# Which pressure gives Li2AgSn (F-43m) the wanted density

Which pressure puts the density of Li2AgSn (F-43m) at 6.6 g/cm³, allowing 0.1 g/cm³ either way? Runs with PET-MAD-S 1.6 in UPET provide the answer. Runs were possible at a fixed set of values, namely 0, 5, 10 and 20 GPa.

At 0 GPa, the first calculation yields 5.7 g/cm³. A known effect guides the next step: pressure raises the density. The value so far is too low. So the search moves to 5 GPa. That run gives 6.2 g/cm³.

By a linear estimate, the target lies near 9.0 GPa. The next run uses the closest setting, 10 GPa. It returns 6.6 g/cm³. The value falls within the tolerance. With three runs, the search is complete.

The table below lists every run described above, in the order in which it was made.

```
pressure (GPa)  density (g/cm³)
0                           5.7
5                           6.2
10                          6.6
```